To find the biaxial strain in the (001) plane at which YNbO4 (P2_1) has an effective electron mass of 1.514 mₑ (within 0.004 mₑ), calculations were run with PBEsol using VASP. The data set contains runs for -3, -2, -1 and 0 %, and for no other settings.

The first setting tried is -3 %, and the result is 1.547 mₑ. The search started at one end of the available settings. That first value is too high, so the remaining candidates all lie on one side, and -1 % comes next. Its result is 1.483 mₑ. The last two runs define a straight line that meets the target at about -2.0 %. The nearest setting available is -2 %, where the calculation gives 1.514 mₑ. Since this falls within the tolerance, the search is complete.